# Screening films that contain magnesium for a wanted band gap

Using VASP with PBE, candidates among 14 films that contain magnesium are calculated one by one until one has a band gap of 1.94 eV, within 0.08 eV.

Known mean nearest-neighbour distance values for the candidates, from earlier calculations:

| candidate | crystal structure | film | mean nearest-neighbour distance (Å) |
|---|---|---|---|
| MgAg3(111) | Cu3Au type | 9.6 Å | 2.91 |
| MgZnF4(100) | Cmmm | 6.7 Å | 1.98 |
| MgAl(10-10) | R-3m | 4.4 Å | 2.89 |
| Mg2PCl(11-20) | P3m1 | 4.0 Å | 2.47 |
| MgZn5O6(10-10) | P31m | 4.9 Å | 1.92 |
| MgSe(110) | rock salt | 9.7 Å | 2.66 |
| MgAl2C2(10-11) | P-3m1 | 5.2 Å | 2.07 |
| LaMgHg2(110) | Heusler | 5.3 Å | 3.17 |
| MgCd2Te3(11-20) | P3m1 | 7.0 Å | 2.80 |
| Mg3CdO4(010) | Cm | 5.1 Å | 1.96 |
| MgIn(101) | P4/mmm | 13.1 Å | 3.17 |
| Mg4CdAg5(110) | P4/mmm | 4.8 Å | 2.84 |
| Mg7In2Au3(0001) | – | 13 Å, In at the surface | 2.80 |
| MgSnAs2(110) | I-42d | 4.3 Å | 2.56 |

Earlier results for films that contain magnesium show that those with a larger mean nearest-neighbour distance mostly have a smaller band gap. This guides the choice.

The first calculation, for MgCd2Te3(11-20), gives 1.73 eV.

The result lies below the target. The next candidate therefore has a smaller mean nearest-neighbour distance: MgSe(110), at 2.66 Å, which gives 0.75 eV.

MgSe(110) does not fit the trend and moves the value away from the target. The mean nearest-neighbour distance cannot be the whole story. To bring the value up, MgAl2C2(10-11) is chosen (mean nearest-neighbour distance 2.07 Å, smaller). Result: 1.28 eV.

The result is below target. Next comes MgZn5O6(10-10), whose mean nearest-neighbour distance is smaller at 1.92 Å, and it gives 1.88 eV.

This crystal fits the target, and the search ends after four runs.